I searched 11 crystals that contain manganese for a maximum atomic spin moment of 2.9 μB within 0.1 μB. The maximum atomic spin moment of each candidate was computed individually with RPBE in GPAW. All structures had first been relaxed using PBEsol.

I list below the density of states near the Fermi level of the candidates, as known from earlier calculations.

| candidate | structure | DOS within 0.2 eV of the Fermi level (states/eV per atom) |
|---|---|---|
| Mn2Co3Pd | P3m1 | 1.199 |
| MnCu2SnS4 | I-42m | 0.130 |
| Mn3In2Ru3C2 | P4mm | 0.591 |
| MnCoO3 | R-3 | 0.618 |
| MnSe | NiAs type | 0.713 |
| Rb2MnAgF6 | Fm-3m | 0.218 |
| MnRu2Si | Heusler | 0.575 |
| Ti2MnFeO6 | R3 | 0.392 |
| Mn3Co3Sn2 | P-4m2 | 1.050 |
| Mn3SnC | Pm-3m | 0.722 |
| Mn3In2Ru3C2 | P-4m2 | 0.654 |

The choice was guided by earlier results for crystals that contain manganese, in which a higher density of states near the Fermi level mostly came with a smaller maximum atomic spin moment.

I began with Mn3In2Ru3C2 (P4mm), which gave 2.6 μB. To bring the value up, I chose Ti2MnFeO6, whose density of states near the Fermi level is lower at 0.392 states/eV per atom. Its result was 4.2 μB. I estimated the required density of states near the Fermi level at about 0.554 states/eV per atom with a straight line through the last two points. MnRu2Si, at 0.575 states/eV per atom, was the closest match left and gave 2.8 μB. With this result inside the tolerance, this crystal is the one sought, found after three runs.